For Y3Sc2GaN6 (P3m1), I determine with PBEsol calculations in VASP 6.6.1 the biaxial strain in the (11-20) plane at which the density comes to 5.81 g/cm³ within 0.01 g/cm³. For this question I was limited to -1.6, -0.8, 0, +0.8 and +1.6 %.

At 0 %, the first calculation yields 5.68 g/cm³. At this point my result was too low. It is known that stretching a crystal usually lowers its density, so the next setting I chose was -0.8 %, and it yielded 5.74 g/cm³. Following a straight line through the last two runs, the target should lie near -1.73 %. The nearest available setting, -1.6 %, gives 5.80 g/cm³. This is close enough to 5.81 g/cm³ to meet the tolerance, and I stopped there.

All calculations described above appear in the following table, in the order they were made.

| strain (%) | density (g/cm³) |
|---|---|
| 0 | 5.68 |
| -0.8 | 5.74 |
| -1.6 | 5.80 |